### The thickness of a film with (11-20) faces needed for a given ionisation energy of CdTe (wurtzite)

The aim is an ionisation energy of 5.87 eV for CdTe (wurtzite), within 0.01 eV, by changing the thickness of a film with (11-20) faces. Each setting was calculated with HSE06@PBE, using GPAW 26.7.0. For the crystal structures, a relaxation with another method, PBE, was done first. Keep in mind that we can only run the calculations at 4.7, 7, 9.4 and 11.7 Å, so the answer has to be one of those settings.

The first run, at 7 Å, gives 5.93 eV. Too high so far. To see which way the value moves, a second run was made at 9.4 Å, with the result 5.87 eV. That is within the tolerance, so the search stops here.